Adjusting pressure to reach a specified volume per atom in Al4GaBN6 (Cm)

Which pressure gives Al4GaBN6 (Cm) a volume per atom of 9.61 Å³, to within 0.02 Å³? This is determined by calculations with PET-OMat-S in UPET 0.3.1. The choice of setting is restricted to 0, 3, 6 and 9 GPa.

The first run, at 0 GPa, gives 10.02 Å³. The current value is too high. Since pressure lowers the volume per atom, the next run uses 6 GPa, which gives 9.74 Å³. From the last two runs, a linear estimate gives roughly 8.8 GPa. The closest setting that can be used is 9 GPa. It yields 9.62 Å³. That meets the target of 9.61 Å³. Search complete.